### Screening crystals that contain tin for a target maximum zone-centre phonon frequency without LO shift

Using UPET with PET-OMAD-S, the maximum zone-centre phonon frequency without LO shift is calculated for one of 15 crystals that contain tin after another, until one comes within 30 cm⁻¹ of 868 cm⁻¹.

To guide the choice, the mean atomic mass is known for all candidates:

| candidate | mean atomic mass (u) |
|---|---|
| MgSnPb3S5 (I4mm) | 92.5 |
| CdSnTeSe (P3m1) | 109.4 |
| Ti3Ge2SnC2 (P3m1) | 53.9 |
| Pt2SiSn (Pmn2_1) | 134.2 |
| ZnSn2Se3 (P-3m1) | 90.0 |
| BaSn (Cmcm) | 128.0 |
| GeSn3 (P-4m2) | 107.2 |
| CdSnSbI (Pmmn) | 119.9 |
| TiMoSnC (Pmm2) | 68.6 |
| Cu3PtSn4 (P2/m) | 107.6 |
| Ga2CdSnSb4 (Cm) | 107.2 |
| Si4Sn5Pb7 (P3m1) | 134.8 |
| HfSn5N8 (F-43m) | 63.1 |
| Si2SnC3 (Imm2) | 35.2 |
| MgCdAgSn (F-43m) | 90.8 |

Earlier results for crystals that contain tin show that those with a higher mean atomic mass mostly have a lower maximum zone-centre phonon frequency without LO shift, which helps guide the choice.

The first crystal calculated is MgCdAgSn. Its maximum zone-centre phonon frequency without LO shift is 168 cm⁻¹.

That is below the target. Next comes Si2SnC3, with a lower mean atomic mass of 35.2 u, and it gives 873 cm⁻¹.

The result falls within the tolerance, so this crystal is the answer and no more candidates need checking.